## How to set the share of Pd replaced by Pt so that Cs2Pd3Se4 (Fmmm) reaches a chosen maximum zone-centre vibration frequency

We want the share of Pd replaced by Pt at which Cs2Pd3Se4 (Fmmm) has a maximum zone-centre vibration frequency of 238.2 cm⁻¹, give or take 0.8 cm⁻¹. The runs below use PBEsol in Quantum ESPRESSO. You can't pick an arbitrary value here. Runs are possible only at 0, 33.3, 66.7 and 100 %.

The first run, at 66.7 %, gives 245.9 cm⁻¹. Too high, but a single run doesn't show the trend. A second run at 33.3 % gives 250.8 cm⁻¹. Since the value got further from the target, the next run goes the opposite way, to 100 %. It gives 238.3 cm⁻¹. That is within the tolerance, so the search stops here.

Here is the full list of runs, in the order I ran them:

```json
[
  {"share replaced (%)": 66.7, "max. vibration at Γ (cm⁻¹)": 245.9},
  {"share replaced (%)": 33.3, "max. vibration at Γ (cm⁻¹)": 250.8},
  {"share replaced (%)": 100, "max. vibration at Γ (cm⁻¹)": 238.3}
]
```